Goal: pick, from 11 crystals of three elements, a crystal with a transverse speed of sound of 2.32 km/s within 0.08 km/s. The transverse speed of sound comes from SevenNet-0+D3(BJ) runs in SevenNet, one candidate at a time.

The mean atomic mass is known beforehand for each candidate:

| candidate | structure | mean atomic mass (u) |
|---|---|---|
| Ti5SiN8 | F-43m | 27.11 |
| Al2AsP | R3m | 39.96 |
| AlIn3O6 | R3 | 46.74 |
| Ru4SiGe3 | R3 | 81.28 |
| BSbO4 | I-4 | 32.76 |
| ZnSnO3 | C2/m | 46.42 |
| LiTaO2 | P6_3/mmc | 54.97 |
| KTaO3 | cubic perovskite | 53.61 |
| Al2AsP | P-4m2 | 39.96 |
| SiSn3O8 | P2 | 42.68 |
| Al5Sb4As | Imm2 | 69.69 |

Within crystals of three elements, a higher mean atomic mass mostly means a lower transverse speed of sound, as earlier results show. This trend steers the selection.

The search begins with Ru4SiGe3. Its transverse speed of sound comes out at 2.03 km/s. Too low. The next choice is Al5Sb4As, with a lower mean atomic mass of 69.69 u, and it returns 2.16 km/s. From the last two results, a linear estimate gives a mean atomic mass of about 55.43 u. The closest candidate left is LiTaO2 (54.97 u), which gives 2.37 km/s. This crystal fits the target of 2.32 km/s, and the search stops here.